The maximum atomic spin moment of Fe (bcc) as a function of share of Fe replaced by Ni

I now ask what share of Fe replaced by Ni brings the maximum atomic spin moment of Fe (bcc) to 2.367 μB, allowing a tolerance of 0.020 μB. To find out, I carried out a series of PBE calculations in GPAW. Calculations are available only at the following settings: 0, 3.12, 6.25 and 12.5 %.

The first run, at 6.25 %, gives 2.451 μB. Being above the target, this result calls for a second run to establish the direction. At 12.5 % I obtain 2.578 μB. A linear estimate from the last two results places the target near 2.1 %. I therefore ran at 3.12 %, the closest setting available, which gives 2.361 μB. That is close enough to 2.367 μB, and the search is complete.